**Screening films with (110) faces by surface energy**

Here I try to find, out of 12 films with (110) faces, one whose surface energy is 0.65 J/m² within 0.09 J/m². Each candidate is calculated separately with PBEsol in VASP. I list below the mean nearest-neighbour distance of each candidate, as known from earlier calculations.

| candidate | crystal structure | film | mean nearest-neighbour distance (Å) |
|---|---|---|---|
| Hf3C2N(110) | I4/mmm | 9.1 Å | 2.214 |
| Ni2Pt(110) | I4/mmm | 9.3 Å | 2.434 |
| Li3Cd(110) | Fm-3m | 4.7 Å | 2.851 |
| Al4Ni3(110) | C2/m | 7.2 Å | 2.359 |
| BN(110) | zinc blende | 8.9 Å | 1.520 |
| ZrCo2Sn(110) | Heusler | 4.4 Å | 2.442 |
| TiFe(110) | CsCl type | 4.1 Å | 2.365 |
| FeCoNi2B2(110) | Fmm2 | 3.6 Å | 1.941 |
| CoSi2(110) | fluorite | 9.4 Å | 2.287 |
| GaAs(110) | zinc blende | 10.1 Å | 2.437 |
| SrB6(110) | Pm-3m | 11.8 Å | 1.873 |
| Co(110) | fcc | 6.1 Å | 2.353 |

Earlier results for films with (110) faces show that those with a larger mean nearest-neighbour distance mostly have a lower surface energy. I used this to choose among the candidates. For Al4Ni3(110), the first candidate, I get 1.69 J/m². Too high, so next comes Li3Cd(110) with a larger mean nearest-neighbour distance of 2.851 Å, giving 0.62 J/m². This is the crystal I was looking for.